We search for the pressure at which the minimum optical phonon frequency of ZnCu2PbSe4 (I-4) reaches 49 cm⁻¹ within 1 cm⁻¹, using PET-OMat-S calculations in UPET 0.3.1. The available settings are limited to 0, 2, 4 and 6 GPa.

The first run, at 0 GPa, gives 57 cm⁻¹. Since the first run starts from the edge of the range and gives too high a value, the search can only move one way. The run with 2 GPa follows and gives 56 cm⁻¹.

The last step went the right way but not far enough, so we continue to 6 GPa. This gives 47 cm⁻¹. Between 2 GPa and 6 GPa, where the target lies, we try 4 GPa and obtain 52 cm⁻¹. The target of 49 cm⁻¹ falls between the results of the adjacent settings 4 GPa and 6 GPa. Both miss the tolerance, so the search finds no suitable setting. The best of the two is 6 GPa, which gives 47 cm⁻¹, and a straight line between the results meets the target at about 5.2 GPa.

The following table collects every run from this section, in the order of execution.

```
pressure (GPa)  min. optical phonon at Γ (cm⁻¹)
0                                            57
2                                            56
6                                            47
4                                            52
```